The question here is at which strain along [100] under uniaxial stress the uniaxial stress of HfTi3Si2Ge2 (Pm) reaches −2.7 GPa, within 0.5 GPa. Calculations with PBE in CP2K are used to answer it. Only the settings -2, -1, +1 and +2 % can be used for the calculations.

The first run, at +1 %, gives 2.3 GPa.

With the result too high, the choice of the next setting follows from the fact that more stretching needs more tensile stress. Running −1 % gives −2.4 GPa. That is within the accepted range of the target, so the search finishes here.